The aim was a mean nearest-neighbour distance of 2.427 Å for FeCo (CsCl type), within 0.002 Å, by adjusting the thickness of a film with (110) faces. All runs were PET-OMat-S calculations in UPET. The set-up only allows runs at 4, 8, 12.1 and 16.1 Å, so I can't check any intermediate values.

Starting at 4 Å, I obtained 2.381 Å. The first run used a setting at one end of the range, and its result was too low. That leaves only the settings on one side, so I tried 12.1 Å next, which gave 2.427 Å. So 12.1 Å does the job, giving 2.427 Å against the target of 2.427 Å, and it took two runs.